## Screening crystals with the wurtzite structure by their lattice parameter c

In this example we ask which of 9 crystals with the wurtzite structure has a lattice parameter c of 6.28 Å, within 0.07 Å. The lattice parameter c is calculated for one candidate at a time, using PET-OMAD-S+D3(BJ) in UPET 0.3.1.

The table below gives the mean atomic mass of each candidate, which is known in advance.

```
candidate  mean atomic mass (u)
GaP                          50
SiC                          20
BN                           12
InN                          64
LiCl                         21
CdTe                        120
GaN                          42
AlN                          20
MgSe                         52
```

Earlier results for crystals with the wurtzite structure show that those with a higher mean atomic mass mostly have a larger lattice parameter c. We use this trend to guide our choice.

To begin with, we calculate MgSe and find a lattice parameter c of 6.70 Å. The result exceeds the target. Following the rule of thumb, we move to a lower mean atomic mass and calculate GaN, whose mean atomic mass is 42 u. The result is 5.16 Å. From a straight line through the last two results we estimate a mean atomic mass of about 49 u. The best match among the remaining crystals is GaP (50 u), for which we find 6.26 Å. This is the crystal we were looking for, and the search ends here after three runs.